We sought, among 10 crystals of space group R3m, a crystal with an effective hole mass of 0.301 mₑ to within 0.050 mₑ. Candidates were calculated one after another with mBJ using VASP. These calculations were performed on structures relaxed earlier with PBEsol. As a starting point, the table below lists the minimum direct gap of each candidate as obtained in earlier calculations.

```
candidate    minimum direct gap (eV)
Mg3ScGaO6                       4.66
Ge4SnTe2Se3                     0.43
Al4SbAs3                        1.45
Sn4SeS7                         1.71
LiInH2F2                        5.43
ScAgTe2                         1.32
In2Cd3O6                        1.79
Li4CuAuSb2                      0.37
Si4Ge                           1.94
Zn3Cd2S5                        2.98
```

For crystals of space group R3m, earlier results indicate that the effective hole mass is mostly larger where the minimum direct gap is larger. The search made use of this relation.

The search started with Li4CuAuSb2, whose effective hole mass comes out as 0.147 mₑ.

Since the result is too low, Ge4SnTe2Se3, whose minimum direct gap is larger at 0.43 eV, was calculated next, giving 0.075 mₑ.

The outcome for Ge4SnTe2Se3 does not follow the rule of thumb, suggesting that the minimum direct gap accounts for only part of the variation. With the value below the target, the search moved to ScAgTe2, a crystal with a larger minimum direct gap (1.32 eV), which gives 0.302 mₑ.

With the tolerance met, this crystal is identified as the one sought.